Using mBJ in VASP 6.6.1, I looked for the biaxial strain in the (010) plane at which the effective hole mass of Zn2CdHg2S5 (Imm2) equals 0.488 mₑ to within 0.005 mₑ. The geometries were relaxed beforehand, using r2SCAN. I could only run the calculations at -1.5, -0.75, 0, +0.75 and +1.5 %, so the answer has to come from those settings.

I began with -1.5 %, which gives 0.582 mₑ. At the edge of the available range, the first setting gives a value above the target. The search is thus restricted to one side. Setting -0.75 % is tried next and yields 0.567 mₑ.

The direction was right, the distance too short. At +0.75 %, further on, I get 0.536 mₑ. I moved the right way but fell short, so next came +1.5 %, which gives 0.491 mₑ. That is close enough to the target of 0.488 mₑ, so the search ends after four runs.